# Which of the crystals that contain gallium reaches the wanted density of states at the Fermi level

We search 12 crystals that contain gallium for a density of states at the Fermi level of 0.58 states/eV per atom within 0.02 states/eV per atom, running PBE in Quantum ESPRESSO 7.5 for one candidate after another. Previous calculations provide the mean nearest-neighbour distance of every candidate, as listed below.

```json
[
  {"candidate": "ZnCrGaFe (P4mm)", "mean nearest-neighbour distance (Å)": 2.58},
  {"candidate": "AlGaAsN (Pmm2)", "mean nearest-neighbour distance (Å)": 2.12},
  {"candidate": "GaInNi2Cu2 (P-6m2)", "mean nearest-neighbour distance (Å)": 2.47},
  {"candidate": "GaNi2Cu2Ag3 (Pmmm)", "mean nearest-neighbour distance (Å)": 2.62},
  {"candidate": "GaInCu2Pd2 (P-6m2)", "mean nearest-neighbour distance (Å)": 2.58},
  {"candidate": "Ga2PN (P3m1)", "mean nearest-neighbour distance (Å)": 2.09},
  {"candidate": "AlGaSbN (Pmm2)", "mean nearest-neighbour distance (Å)": 2.16},
  {"candidate": "TaGaB4 (Pmmm)", "mean nearest-neighbour distance (Å)": 2.01},
  {"candidate": "AlGaPN (Pmm2)", "mean nearest-neighbour distance (Å)": 2.08},
  {"candidate": "Ga2SbP (P3m1)", "mean nearest-neighbour distance (Å)": 2.47},
  {"candidate": "V3Ga (Pm-3n)", "mean nearest-neighbour distance (Å)": 2.46},
  {"candidate": "CaGa5 (F-43m)", "mean nearest-neighbour distance (Å)": 2.95}
]
```

In earlier results for crystals that contain gallium, the density of states at the Fermi level is mostly higher where the mean nearest-neighbour distance is larger. The search relies on this within these crystals.

1. For Ga2SbP, the first candidate, the calculated density of states at the Fermi level is 0.05 states/eV per atom.
2. The result is below the target. We move to a larger mean nearest-neighbour distance and try GaNi2Cu2Ag3 (2.62 Å), which gives 0.31 states/eV per atom.
3. The value falls short. CaGa5, with a larger mean nearest-neighbour distance of 2.95 Å, is tried next and gives 0.59 states/eV per atom.

The search therefore ends here, with this crystal as the one sought.